Screening of crystals of space group I4/mmm for a chosen elastic constant C44

Among 12 crystals of space group I4/mmm, one with an elastic constant C44 of 15 GPa, within 3 GPa, was sought by calculating candidates in sequence with SevenNet 0.13.0 and SevenNet-0. For each candidate, the mean nearest-neighbour distance was already available from earlier calculations. These values are as follows.

```
candidate  mean nearest-neighbour distance (Å)
CoNi2Sn6                                  2.70
Hf4CN2                                    2.25
TiAl8Co4                                  2.49
Mg6HgO7                                   2.10
Mg6CdO7                                   2.10
Ni5Au3                                    2.64
ZrCo2Si6                                  2.37
Al8Co                                     2.68
Mg6ZnO7                                   2.12
Fe2Ni5Ir                                  2.51
Hf2TiC3                                   2.24
Li3SbO4                                   2.03
```

In earlier results for crystals of space group I4/mmm, those with a larger mean nearest-neighbour distance mostly had a lower elastic constant C44. I relied on this when choosing the next candidate.

I began with Mg6ZnO7, which gave 99 GPa. To bring the value down, I chose CoNi2Sn6, whose mean nearest-neighbour distance is larger at 2.70 Å. Its result was 16 GPa. Its value matches the target of 15 GPa within the tolerance, so this is the crystal I was looking for.